We next determine the shear strain between [11-20] and [1-100] that gives AlGaIn4N6 (P3) a band gap of 1.34 eV, within 0.01 eV, through a series of HSE06@PBE calculations in GPAW. Before the calculations reported here, each structure was relaxed with r2SCAN. Runs are available at 0, +1.5, +3 and +4.5 % and at no other settings.

Our first calculation was done at 0 %. It yields 1.42 eV.

Because the first run was already at a limit of the range and came out too high, the remaining choices all fall on one side. +3 % was next in line and produced 1.35 eV. The result falls within the tolerance, so this setting is the one we keep.